## Finding a crystal with the wanted effective electron mass among crystals that contain niobium

We search 12 crystals that contain niobium for one with an effective electron mass of 0.55 mₑ, within 0.06 mₑ, and calculate each candidate in turn with PBEsol in VASP.

Previous calculations supply the minimum direct gap for all candidates. We list them here.

```
candidate	minimum direct gap (eV)
SrLi2TaNbO7 (I4mm)	2.003
KNbWO6 (Imma)	3.031
YNbO4 (P2_1)	2.899
Li2NbSbO6 (P4/m)	2.334
NbTlPt (half-Heusler)	0.694
YNbO4 (Cmmm)	2.453
NaNbO3 (R3m)	3.228
YNbPb2O6 (Fm-3m)	2.220
NbGaO4 (C2/m)	3.825
NbInGe2O6 (P4/mmm)	1.615
CsNbO3 (Amm2)	4.173
TaNbBi2O8 (Pm)	2.523
```

For crystals that contain niobium, earlier results link a larger minimum direct gap to a larger effective electron mass in most cases, and we pick candidates accordingly. For Li2NbSbO6, the first candidate, we get 0.35 mₑ. The result is too low. Next comes YNbO4 (P2_1), whose minimum direct gap is larger at 2.899 eV, and it yields 1.48 mₑ. A straight line through the last two results puts the target at a minimum direct gap of about 2.434 eV. Of the crystals left, YNbO4 (Cmmm) comes nearest, with 2.453 eV. It gives 0.82 mₑ. This search finds no match. Going by the results and the rule that guides the search, the wanted minimum direct gap lies between 2.334 eV and 2.453 eV. None of the candidates we have not yet tried fall in that window. The best result remains Li2NbSbO6's, at 0.35 mₑ.